**Search for the pressure that gives NaF (rock salt) a target volume per atom**

The pressure is to be found at which NaF (rock salt) has a volume per atom of 11.02 Å³, within 0.06 Å³. Calculations are done with LDA in GPAW 26.7.0. Calculations are possible at 0, 3, 6 and 9 GPa and at no other setting.

A first run at 0 GPa gives 11.49 Å³. The value so far is too high. Since pressure lowers the volume per atom, 6 GPa was run next. It gave 10.61 Å³. A straight line through the last two runs reaches the target at about 3.2 GPa. The nearest available setting, 3 GPa, gives 11.00 Å³. The search is complete after three runs: at 3 GPa, the result is 11.00 Å³.